**Search over thickness of a film with (11-20) faces for a target mean nearest-neighbour distance in TiNbN2 (P-6m2)**

Calculations with SevenNet-0 in SevenNet 0.13.0 were run to find the thickness of a film with (11-20) faces that brought the mean nearest-neighbour distance of TiNbN2 (P-6m2) to 2.0314 Å within 0.0009 Å. No runs could be made outside the settings 4.4, 5.8, 7.3 and 8.7 Å.

Run one was done at 4.4 Å and gave 2.0286 Å.

Since the first run was already at the limit of the range and gave too low a value, the remaining settings all lay in one direction. 5.8 Å was selected next. Result: 2.0309 Å.

The tolerance was met, and the search ended here.